We look among 13 crystals of space group Amm2 for one with a transverse speed of sound of 2.583 km/s, within 0.100 km/s. The candidates are calculated one after the other with SevenNet-l3i5, using SevenNet 0.13.0.

For each candidate, the mean nearest-neighbour distance is already known from previous calculations. These values are collected below.

\begin{tabular}{lr}
\hline
candidate & mean nearest-neighbour distance (Å) \\
\hline
Ti2NiPd3Ge3 & 2.5425 \\
Al4SbP3 & 2.4192 \\
CoNiB2 & 1.9538 \\
Ni4CuAuSn2 & 2.6027 \\
Ba2Ti4SnPbO12 & 2.0121 \\
B4AsP3 & 1.9794 \\
Hf3NbO8 & 2.0504 \\
B4SbP3 & 2.0112 \\
In4As3P & 2.6346 \\
NiPd3Pt2Si3 & 2.4157 \\
TiCoSi4 & 2.4053 \\
B4BiP3 & 2.0284 \\
Hf2Co4Si3Ge & 2.3580 \\
\hline
\end{tabular}

Earlier results for crystals of space group Amm2 show that those with a larger mean nearest-neighbour distance mostly have a lower transverse speed of sound. This guides the choice of the next candidate.

The first candidate is Hf2Co4Si3Ge, whose transverse speed of sound comes out as 2.444 km/s. The result is below the target. We therefore move to a smaller mean nearest-neighbour distance and take Hf3NbO8 (2.0504 Å), which gives 2.041 km/s. Here the rule of thumb fails, as Hf3NbO8 is further from the target. Since mean nearest-neighbour distance is not all that counts, we proceed with the search. As the result lies below the target, the next choice is CoNiB2, with a smaller mean nearest-neighbour distance of 1.9538 Å. It gives 3.547 km/s. The last two results, taken on a straight line, point to a mean nearest-neighbour distance of about 2.0156 Å. We therefore take Ba2Ti4SnPbO12, whose mean nearest-neighbour distance of 2.0121 Å is nearest, and obtain 2.573 km/s. This is the crystal that was sought, so the search stops after four runs.